**Selection of crystals of space group R3 with a given maximum zone-centre phonon frequency without LO shift**

Using PET-OMAD-S in UPET 0.3.1, the maximum zone-centre phonon frequency without LO shift of 13 crystals of space group R3 is calculated one candidate at a time until one lies within 20 cm⁻¹ of 833 cm⁻¹. The table below lists the mean nearest-neighbour distance of each candidate from earlier calculations.

```
candidate   mean nearest-neighbour distance (Å)
Ru4Si3Sn                                  2.432
Ga6SbAs4P                                 2.429
Li2ZrMoO6                                 1.934
Ge3Sn3N8                                  1.894
Li2NbVO6                                  1.841
Zr6CN3                                    2.253
Hf3Ge3N8                                  1.890
Al4NiPt3                                  2.508
Sc3Al2GaN6                                1.948
MgZnW2O6                                  1.984
Mg2ZrTiS6                                 2.451
Ru4Si3Pb                                  2.438
Ta3MoS6                                   2.423
```

The choice is guided by earlier results for crystals of space group R3, in which a larger mean nearest-neighbour distance mostly coincides with a lower maximum zone-centre phonon frequency without LO shift.

For the first candidate, Ru4Si3Pb, the maximum zone-centre phonon frequency without LO shift comes out as 402 cm⁻¹. Being below the target, this calls for a smaller mean nearest-neighbour distance. Hf3Ge3N8, at 1.890 Å, gives 825 cm⁻¹. This crystal satisfies the tolerance and is the one looked for, and the search concludes after two runs.